Among 9 crystals of three elements, we looked for one with a density of 6.31 g/cm³, within 0.10 g/cm³. The density was calculated with PBEsol in VASP 6.6.1, candidate by candidate. We already had the mean atomic mass of all candidates. Here it is.

| candidate | structure | mean atomic mass (u) |
|---|---|---|
| ZrVF6 | Fm-3m | 32.0 |
| Na7LiO4 | P-43m | 19.3 |
| Pt4SiPb3 | Pm | 178.8 |
| Ga3InO6 | R32 | 42.0 |
| Al3Ni2Cu3 | P4mm | 48.6 |
| CuAgO4 | Amm2 | 39.2 |
| HfSi7C8 | P3m1 | 29.4 |
| Rb3NaBr4 | Pm-3m | 74.9 |
| GeSiC2 | Pmm2 | 31.2 |

For crystals of three elements, earlier data linked mean atomic mass and density. A higher mean atomic mass mostly came with a higher density. That guided which candidate we tried. The first candidate was Ga3InO6. Its density came out as 6.64 g/cm³. That was too high. So a crystal with a lower mean atomic mass came next: CuAgO4, with 39.2 u. It gave 6.25 g/cm³. The crystal matched the target. We stopped here.